Locating a prescribed maximum zone-centre phonon frequency without LO shift within crystals of three elements

We seek, among 12 crystals of three elements, a crystal whose maximum zone-centre phonon frequency without LO shift is 815.1 cm⁻¹, to within 30.0 cm⁻¹. Candidates are calculated one after another with r2SCAN in the unnamed plane-wave code. Earlier calculations give the volume per atom of every candidate. These values are collected in the following table.

\begin{tabular}{lr}
\hline
candidate & volume per atom (Å³) \\
\hline
InCu2Au (P4/mmm) & 15.324 \\
InCu2Sn (P-6m2) & 18.439 \\
GeSn2C (P-4m2) & 21.871 \\
SrCeO3 (P3m1) & 15.340 \\
SrCd2Sb2 (P-3m1) & 30.803 \\
Zn2SeS (Pmn2\_1) & 21.118 \\
Zn3CdTe4 (Pmm2) & 30.123 \\
Si6GeC5 (P31m) & 11.762 \\
AlIn2N3 (P3m1) & 13.836 \\
BaSb2O6 (P-31m) & 15.832 \\
TiC2O6 (C222) & 11.281 \\
NbAl6W (P4/mmm) & 15.308 \\
\hline
\end{tabular}

Among crystals of three elements, a larger volume per atom has in earlier results mostly gone together with a lower maximum zone-centre phonon frequency without LO shift. The search draws on this tendency.

1. The first candidate is Zn3CdTe4. Its maximum zone-centre phonon frequency without LO shift comes out as 183.5 cm⁻¹.
2. The value lies below the target. A smaller volume per atom is called for, and BaSb2O6, at 15.832 Å³, gives 660.6 cm⁻¹.
3. Since the value is too low, the next candidate should have a smaller volume per atom. For AlIn2N3 (13.836 Å³), the result is 787.5 cm⁻¹.

The result falls within the tolerance around the target. This crystal is therefore the one looked for, found after three runs.